# Finding the pressure that gives CO2 (Pa-3) a set band gap

Target: a band gap of 12.688 eV for CO2 (Pa-3), within 0.010 eV. Calculations with DD-RSH-CAM in VASP search over pressure. The structures used here were relaxed with HSE06+D3 in advance. The search is limited to runs at 0, 1.5, 3 and 6 GPa.

The first run, at 6 GPa, gives 12.401 eV. The first run sat at the edge of the settings and fell short. Only one side is left to try. 3 GPa comes next and yields 12.448 eV. Not far enough yet. Continuing to 0 GPa gives 12.694 eV. The run at 0 GPa lands within tolerance: 12.694 eV. Total: three runs.

Run log, in the order the calculations were made:

```
pressure (GPa)  band gap (eV)
6                      12.401
3                      12.448
0                      12.694
```